The runs below seek the share of Ba replaced by Sr at which BaS (rock salt) has a transverse speed of sound of 2.345 km/s, within 0.030 km/s. All of them were carried out with PET-OMAD-S in UPET 0.3.1. The settings available for runs are 0, 25, 75 and 100 %, and each run uses exactly one of them.

The initial run is made at 100 % and gives 2.934 km/s. The search began at one end of the settings, where the result turned out too high. Only one direction was left open after that, and the following run, at 25 %, gave 2.463 km/s. Drawing a straight line through the two most recent results puts the target at about 6 %. The closest setting that can be used is 0 %, which gives 2.327 km/s. The result falls within the tolerance around the target 2.345 km/s, which ended the search after three runs.